## Finding the thickness of a film with (010) faces that sets the band gap of Cd4Te2SeS (Cm)

This search finds the thickness of a film with (010) faces for which the band gap of Cd4Te2SeS (Cm) equals 1.24 eV within 0.04 eV. Calculations: PBE, CP2K 2026.2. All crystal structures had been relaxed with PBEsol before these calculations. Calculations exist for 4.4, 6.6, 8.8 and 11 Å and for no other settings.

We start at 6.6 Å. The result is 1.56 eV.

That is too high. We need a second point to see the trend and choose 11 Å. The result is 1.26 eV.

This lies within the tolerance of the target. The search took two runs.